## Choosing the biaxial strain in the (111) plane for a target in-plane stress in Ba2YNbO6 (Fm-3m)

The task is to find the biaxial strain in the (111) plane at which the in-plane stress of Ba2YNbO6 (Fm-3m) reaches 4.93 GPa, within 0.50 GPa. We answer this with LAK calculations in VASP 6.6.1. You can pick from -2, -1, +1 and +2 %, and no other settings are possible for the runs.

Our starting point is +1 %, with a result of 2.54 GPa. We know that more stretching needs more tensile stress. With the current value too low, that points towards +2 %, and the run there gives 4.95 GPa.

That falls within the tolerance, so the search is finished. Between the runs, an interpolation puts exactly 4.93 GPa at roughly +1.99 %.